The question addressed here is which of 8 crystals of space group Pmm2 that contain oxygen has a bulk modulus of 42.37 GPa, within 4.00 GPa. The bulk modulus is calculated with MACE-MPA-0+D3(BJ) in MACE, one candidate at a time. Values of the formation energy, known from earlier calculations, are tabulated below for all candidates.

| candidate | formation energy (eV/atom) |
|---|---|
| MgSn3O4 | −1.713 |
| Li2TaNbO6 | −2.701 |
| BaSn2PbO6 | −2.046 |
| KLaZr2O6 | −3.377 |
| ZnSn3O4 | −1.380 |
| SrZr2PbO6 | −3.041 |
| ZrHfSeO3 | −2.926 |
| Zn2Cd2GeSnO8 | −1.577 |

Within crystals of space group Pmm2 that contain oxygen, earlier results show a lower bulk modulus mostly accompanying a higher formation energy, which guides the selection. For SrZr2PbO6, the first candidate, the calculated bulk modulus is 137.53 GPa. Since the value is too high, a candidate with a higher formation energy follows, namely ZnSn3O4 with −1.380 eV/atom. The calculation gives 41.76 GPa. The result matches the target of 42.37 GPa, so this is the crystal that was looked for.